Maximum zone-centre phonon frequency without LO shift among crystals of space group Imm2

This entry seeks, among 12 crystals of space group Imm2, one with a maximum zone-centre phonon frequency without LO shift of 174.54 cm⁻¹, within 20.00 cm⁻¹. The maximum zone-centre phonon frequency without LO shift is calculated for one candidate at a time with PET-OMat-S in UPET. Earlier calculations give the bulk modulus of each candidate, as listed below.

| candidate | bulk modulus (GPa) |
|---|---|
| TiTa2CrO8 | 184 |
| HfMoP2 | 170 |
| Ta2NbMnO8 | 189 |
| Zn2HgTe3 | 39 |
| Ta5NbN6 | 310 |
| GeSn3C2 | 81 |
| Al5As2P3 | 76 |
| ScGaInN3 | 137 |
| Si2GeSnC2 | 92 |
| Al3In2P5 | 73 |
| Al2InSbAs2 | 54 |
| BaAl2In2 | 42 |

For crystals of space group Imm2, earlier results show that the maximum zone-centre phonon frequency without LO shift is mostly higher where the bulk modulus is higher. This rule guides which candidate comes next.

For Ta2NbMnO8, the first candidate, the calculation gives 790.60 cm⁻¹. Since the result exceeds the target, Zn2HgTe3 follows, its bulk modulus being lower at 39 GPa. The result is 169.26 cm⁻¹. The search ends here, since this crystal meets the target of 174.54 cm⁻¹.